Here we search for the biaxial strain in the (0001) plane that brings the volume per atom of Al5GaN6 (P3m1) to 10.374 Å³, to within 0.040 Å³. Each trial is a calculation with PBEsol in the unnamed code. Only -4.5, -3, -1.5 and 0 % are available as settings for the runs, and any answer must be chosen from among them.

At 0 %, the starting point of the search, the result is 10.616 Å³. With a value that is too high, we can use what physics tells us to pick the next setting. In this case stretching a crystal usually gives it more volume, which points toward -1.5 %, and that setting gives 10.386 Å³. This is close enough to 10.374 Å³ to count as a match, so no further runs are needed. In total we made two runs.